# What pressure gives BiFeO3 (R3c) the wanted maximum atomic spin moment

Aim of these runs: find the pressure at which the maximum atomic spin moment of BiFeO3 (R3c) comes to 3.625 μB within 0.005 μB. Method: PBE, program: VASP 6.6.1. My calculations are restricted to 0, 2.5, 5, 7.5 and 10 GPa, so the answer has to come from those runs.

First run at 0 GPa: 3.701 μB. With the first run at an end of the range and its value too high, only settings on one side remain. I tried 2.5 GPa and got 3.677 μB. The linear estimate from the last two runs is about 7.9 GPa. Nearest setting available: 7.5 GPa. Result: 3.627 μB. That is within the tolerance, so I stop here after three runs.